The aim was to find the pressure at which the lattice parameter b of Ti2PdPtSi4 (Pm) reached 3.765 Å, within 0.003 Å. This was determined by calculations with PBE in SIESTA. The calculations were restricted to 0, 2.5, 5, 7.5 and 10 GPa, and no other settings were available.

At 0 GPa, the initial calculation yielded 3.778 Å. The current value was too high, and because pressure usually shortens the lattice parameters, the search turned to the side this implied. At 2.5 GPa the result was 3.765 Å. This value satisfied the tolerance set for the target, and the search finished after two runs in total.